Biaxial strain in its plane and the mean nearest-neighbour distance of WTe2 (single layer)

The task is to find the biaxial strain in its plane at which the mean nearest-neighbour distance of WTe2 (single layer) reaches 2.7607 Å, within 0.0020 Å. Stillinger-Weber calculations in LAMMPS 22 Jul 2025 provide the answer. The setup permits calculations at 0, +1, +2 and +3 % and at no other settings.

The first run, at 0 %, gives 2.7297 Å. The current result is too low, and stretching a crystal usually moves its atoms apart. The search therefore tries +2 % next and obtains 2.7611 Å.

This lies within the tolerance around the target of 2.7607 Å, so the search stops after two runs. Interpolation places exactly 2.7607 Å at about +1.97 %.